## Determination of the pressure that yields a prescribed lattice parameter c in WMoN2 (P3m1)

The aim is a lattice parameter c of 11.541 Å for WMoN2 (P3m1), with a tolerance of 0.003 Å. The required pressure is located by a series of revPBE calculations in SIESTA. The settings considered here are restricted to 0, 2, 4 and 6 GPa.

An initial run is made at 0 GPa and results in 11.560 Å. It is known that pressure usually shortens the lattice parameters. With the current value too high, the calculation was therefore repeated at 2 GPa, which yielded 11.542 Å. The target is thus reached within the tolerance, and the search was completed after two runs.